We have 12 crystals of space group P2_1/c that contain oxygen to choose from. We want one with a density of 5.148 g/cm³, give or take 0.200 g/cm³. Each candidate is calculated in turn with MACE-MPA-0 in MACE 0.3.16. Here is the mean atomic mass of each candidate. These values are already known.

| candidate | mean atomic mass (u) |
|---|---|
| Bi2O3 | 93.2 |
| Ca2SiO4 | 24.6 |
| LuScAl2O6 | 37.0 |
| Li2SO4 | 15.7 |
| SrSc2ZrO6 | 36.5 |
| CaMg2WO6 | 36.9 |
| MgSc2ZrO6 | 30.1 |
| TaFeO4 | 50.1 |
| Y2ZrCdO6 | 47.7 |
| Ba2TaBiO6 | 76.1 |
| La2S2O | 71.6 |
| MgSiO3 | 20.1 |

We can lean on earlier results for crystals of space group P2_1/c that contain oxygen. In those, crystals with a higher mean atomic mass mostly had a higher density. The choice follows this trend. We begin with SrSc2ZrO6 and get 3.993 g/cm³. Too low. The next candidate should have a higher mean atomic mass. We choose TaFeO4, whose mean atomic mass is 50.1 u, and get 7.234 g/cm³. Using a straight line through the last two results, we aim for a mean atomic mass near 41.3 u. The best match left is LuScAl2O6, at 37.0 u. It gives 5.478 g/cm³. A linear estimate through the last two points gives a mean atomic mass of about 34.5 u. Among the remaining crystals, CaMg2WO6 is nearest (36.9 u). We get 5.100 g/cm³. This is the crystal we were looking for.